Which of the 9 crystals that contain vanadium has an elastic constant C44 within 4.00 GPa of 169.99 GPa? I calculated the candidates in turn with LDA, using GPAW 26.7.0.

Listed here is the formation energy of each candidate, as obtained in earlier calculations.

\begin{tabular}{lrr}
\hline
candidate & structure & formation energy (eV/atom) \\
\hline
VSiGe & I4mm & -0.331 \\
VRu & CsCl type & -0.192 \\
VC & rock salt & -0.520 \\
V2CO & R-3m & -1.380 \\
VAu3 & Cu3Au type & 0.138 \\
VRh3 & Cu3Au type & -0.394 \\
VPd & P4/mmm & -0.232 \\
VGaNi2 & Heusler & -0.328 \\
ZrVC2 & P4/mmm & -0.518 \\
\hline
\end{tabular}

Among crystals that contain vanadium, a higher formation energy has generally gone together with a lower elastic constant C44 in earlier results. The selection here is guided accordingly.

The calculation for VAu3, the first candidate, gives 43.35 GPa.

Too low, so ZrVC2 was next, as its formation energy of −0.518 eV/atom is lower. The result was 168.36 GPa.

This is the crystal in question, and the search ends after two runs.